## Identification of a crystal with a specified lattice parameter b among crystals of space group Pm

The following question is considered: which of 14 crystals of space group Pm has a lattice parameter b of 4.237 Å, within 0.010 Å? The lattice parameter b is obtained with Stillinger-Weber in LAMMPS, one candidate after another.

The candidates are listed below together with their mean atomic mass, which is already known.

```
candidate    mean atomic mass (u)
Zn2CdHgS4                      72
Cd8Se3S5                       81
ZnCd2HgSe4                    101
Zn4TeSeS2                      67
Cd2Hg2Se3S                    112
Hg6TeSe3S2                    136
ZnHg3Te2Se2                   135
ZnCd2HgTe4                    125
ZnCd2HgS4                      77
Zn7HgSe7S                      78
Zn2Hg2Se3S                    100
Hg4TeSe2S                     140
Zn3CdSe2S2                     66
Zn3Cd3Te4S2                    92
```

The choice is guided by a trend seen in earlier results for crystals of space group Pm: among them, a higher mean atomic mass mostly goes with a larger lattice parameter b.

The first candidate is Hg6TeSe3S2, for which a lattice parameter b of 4.276 Å is obtained.

Since the value exceeds the target, a candidate with a lower mean atomic mass is chosen, namely ZnCd2HgTe4 (125 u). The calculation yields 4.508 Å.

The result for ZnCd2HgTe4 moved away from the target, contrary to the rule of thumb, so the mean atomic mass evidently does not account for everything. The search is continued. To lower the result, a crystal with a lower mean atomic mass is required, and ZnCd2HgS4, with 77 u, is selected. It gives 4.059 Å.

The value is too low. The next candidate is therefore Cd2Hg2Se3S, whose mean atomic mass is higher, at 112 u, and for which 4.243 Å is obtained.

The result lies within the tolerance of the target, so this is the crystal that was looked for, and the search is concluded after four runs.